We want to find, among 10 crystals that contain rubidium, a crystal whose Young's modulus is 50 GPa, allowing 1 GPa. The Young's modulus is calculated for one candidate after another with PET-OMAD-S in UPET 0.3.1. Earlier calculations give the mean nearest-neighbour distance of each candidate, as listed below.

| candidate | structure | mean nearest-neighbour distance (Å) |
|---|---|---|
| Rb3AgBr4 | Pm-3m | 3.2818 |
| RbIO3 | R3m | 2.1126 |
| RbCu4S3 | P4/mmm | 2.4330 |
| RbCdSb | P4/nmm | 3.1766 |
| RbLiSe | P4/nmm | 2.8980 |
| Cs3RbI4 | Pm-3m | 3.7797 |
| Rb4ClF3 | Pm-3m | 2.9787 |
| RbCdCl3 | cubic perovskite | 2.8011 |
| RbCuS2 | Cmcm | 2.4663 |
| CsRbCd8As6 | P2/m | 2.7829 |

We are guided by earlier results for crystals that contain rubidium, in which those with a larger mean nearest-neighbour distance mostly show a lower Young's modulus. The first candidate is RbCdSb, and its Young's modulus comes out as 29 GPa. Since the value is too low, we pick a candidate with a smaller mean nearest-neighbour distance. That is RbCu4S3, at 2.4330 Å, which yields 50 GPa. So this is the crystal in question, and no further candidates need to be checked.